## Selecting from crystals that contain scandium by formation energy

Which of 14 crystals that contain scandium has a formation energy of -0.455 eV/atom, within 0.100 eV/atom? We calculate the formation energy with LDA in VASP 6.6.1, one candidate at a time.

We know the mean atomic mass of all candidates in advance, as the table below shows.

| candidate | structure | mean atomic mass (u) |
|---|---|---|
| ScSn2BiO6 | P4/mmm | 58.7 |
| Sc2SiGeO7 | Cm | 27.5 |
| ScNbSiGeO8 | I-4m2 | 30.5 |
| LaScO3 | R-3c | 46.4 |
| ScBO3 | R-3c | 20.8 |
| YScAl2O6 | I-42m | 28.4 |
| Y3Sc5N8 | Cmm2 | 37.7 |
| BaScAg2Sb4 | P4mm | 110.6 |
| ScZnAlO4 | Imma | 28.8 |
| ScGaInN3 | C2/m | 45.3 |
| ScGa3C | Pm-3m | 53.2 |
| ScZnGaO4 | R3m | 34.9 |
| ScCoTeSe | P3m1 | 77.6 |
| ScAlGaN3 | P3m1 | 30.6 |

Within crystals that contain scandium, a crystal with a higher mean atomic mass mostly also has a higher formation energy, according to earlier results. The choice of the next candidate rests on this.

1. We begin with ScAlGaN3, which gives -1.380 eV/atom.
2. Too low a value calls for a higher mean atomic mass. With 46.4 u, LaScO3 fits, and its calculation yields -3.923 eV/atom.
3. The rule of thumb fails for LaScO3, whose result lies further from the target. The mean atomic mass therefore does not determine everything, and we carry on. We are below the target and move to BaScAg2Sb4, whose mean atomic mass of 110.6 u is higher. This gives -0.521 eV/atom.

The crystal therefore satisfies the condition, and the search stops here.